Screening crystals that contain phosphorus for band gap

Calculations with vdW-DF2 in SIESTA 5.4.2, carried out for one candidate at a time, are used to find which of 16 crystals that contain phosphorus has a band gap of 0.99 eV within 0.06 eV. Before these calculations, the structures had been relaxed using PBEsol. The mean atomic mass of each candidate is already known and is listed below.

```
candidate,structure,mean atomic mass (u)
Al2GaBP4,P3m1,32.3
AlP,zinc blende,29.0
GaIn3Sb2P2,Fmm2,90.0
WP2,C2/m,81.9
GaP,wurtzite,50.3
Ga3InSb2P2,Fmm2,78.7
GaInP2,I-42d,61.6
AlInSn4P2,P-6m2,84.8
Al2Ga2InP5,R3m,46.3
AlInAsP,Pmm2,61.9
Al2GaInP4,R3m,45.3
AlIn3PN3,Pm,55.6
Al2In2As3P,Fmm2,67.4
LaFe4P12,Im-3,43.2
InP,zinc blende,72.9
GaInSbP,Pmm2,84.3
```

Among crystals that contain phosphorus, a higher mean atomic mass has in earlier results mostly gone together with a smaller band gap, and the selection follows this relation.

The first candidate is LaFe4P12, with a band gap of 0.00 eV.

A result below the target calls for a crystal with a lower mean atomic mass. The next candidate, AlP (29.0 u), gives 1.92 eV.

A straight line through the last two results places the target at a mean atomic mass of about 35.9 u. Of the remaining candidates, Al2GaBP4 comes closest (32.3 u) and gives 0.96 eV.

The result matches the target of 0.99 eV within the tolerance, so this is the crystal that was looked for.